Our question: at what strain along [100] under uniaxial stress does the volume per atom of TaW3Se8 (Imm2) reach 20.934 Å³, within 0.010 Å³? We answer it with r2SCAN+D3(BJ) calculations in VASP. The available settings are 0, +0.5, +1 and +1.5 %. No values in between can be computed here.

We begin with a run at 0 %. It returns 20.855 Å³. We are too low at the moment. Recall that stretching a crystal usually gives it more volume. This points us to +1 %, which gives 20.993 Å³. From a straight line through the last two results, we expect the target near +0.57 %. The nearest setting on offer is +0.5 %. There we get 20.929 Å³. The result lies within the tolerance. The search is over after three runs.